Target: a density of 6.439 g/cm³ for TiNiSi2Ge2 (C2), within 0.040 g/cm³. Variable: pressure. Method: LDA in CP2K. The calculations can be done at 0, 5, 10 and 20 GPa and at no other setting.

At 0 GPa, the first run gives 6.172 g/cm³. Because pressure raises the density and the current value is too low, the next setting to try is 10 GPa. This yields 6.633 g/cm³. The last two runs define a straight line. It hits the target near 5.8 GPa. The run at 5 GPa, the nearest setting, gives 6.424 g/cm³. This meets the target: 5 GPa, with 6.424 g/cm³. It took three runs.